# Picking one of the crystals that contain mercury by its effective hole mass

Here we search among crystals. There are 13 crystals that contain mercury to choose from. We want an effective hole mass of 0.13 mₑ (within 0.03 mₑ). Each calculation uses VASP with PBE and covers one candidate. Each candidate's minimum direct gap is known from earlier calculations. The table lists them.

```
candidate	structure	minimum direct gap (eV)
MgCd2HgSe4	Amm2	0.318
HgSiO3	C2/m	0.485
Mg3Zn2Hg3S8	C2/m	1.582
Mg3ZnHg2Se6	P3m1	0.448
BeHgS2	R3m	0.822
Zn2CdHg2S5	Imm2	0.553
Cu2HgI4	I-42m	0.571
BaHgPbSe3	P-6	1.061
MgZn2Hg2S5	Imm2	0.977
Zn7HgSe4S4	Pm	1.011
Mg4HgTe5	Imm2	1.341
Hg2Pb2SeS3	R3m	0.753
Zn2CdHgTe4	Cm	0.304
```

We can use a trend seen in crystals that contain mercury. Those with a larger minimum direct gap mostly have a larger effective hole mass.

We start with HgSiO3. The result is 1.38 mₑ.

Too high, so the next pick has a smaller minimum direct gap. That is Zn2CdHgTe4, at 0.304 eV, and it comes out at 0.11 mₑ.

We have found the crystal we were looking for. The search is over.